### A search through crystals of four elements for a specific volume per atom

The question is which of 15 crystals of four elements has a volume per atom of 25.29 Å³, within 0.80 Å³. The volume per atom is calculated with PBE in the unnamed code, one candidate at a time.

Here are the candidates with their mean atomic mass, which is known beforehand.

\begin{tabular}{lrr}
\hline
candidate & structure & mean atomic mass (u) \\
\hline
NaBiTeS & Pmm2 & 98 \\
K4NbSbO6 & P3 & 39 \\
BaCaHf2O6 & I-42m & 63 \\
CdPb3TeSe3 & Cm & 137 \\
TiVCo2Si2 & Pmn2\_1 & 45 \\
Cs4RbCa2As3 & I4/mmm & 92 \\
Cd6Te3Se2S & Cm & 104 \\
ZnCd2Sb2P4 & P-42m & 73 \\
Cu2HgSnSe4 & I-42m & 95 \\
Ti2Pb2SO5 & Amm2 & 62 \\
RbNaH2O2 & Pm & 24 \\
Ba4HgSnS6 & P-3m1 & 88 \\
Zr2Hf2NbN5 & R3m & 70 \\
BaLaNi2O6 & P4/mmm & 49 \\
KScNb2O6 & P4/mmm & 37 \\
\hline
\end{tabular}

Earlier results for crystals of four elements show that those with a higher mean atomic mass mostly have a larger volume per atom. That is a useful guide when choosing the next candidate.

1. Starting with Cs4RbCa2As3, the result is 39.88 Å³.
2. We are above the target, so I chose TiVCo2Si2, which has a lower mean atomic mass (45 u). The calculation gives 12.52 Å³.
3. A linear estimate from the last two results suggests a mean atomic mass of about 67 u. Among those left, Zr2Hf2NbN5 is closest with 70 u. Its result is 11.71 Å³.
4. The result for Zr2Hf2NbN5 moved away from the target. The mean atomic mass is a guide here, not the whole story. We are below the target, so I chose Ba4HgSnS6, which has a higher mean atomic mass (88 u). The calculation gives 29.70 Å³.
5. To bring the value down, the next candidate needs a lower mean atomic mass. That is ZnCd2Sb2P4, with 73 u, which gives 25.97 Å³.

So this crystal is the one, found after five runs.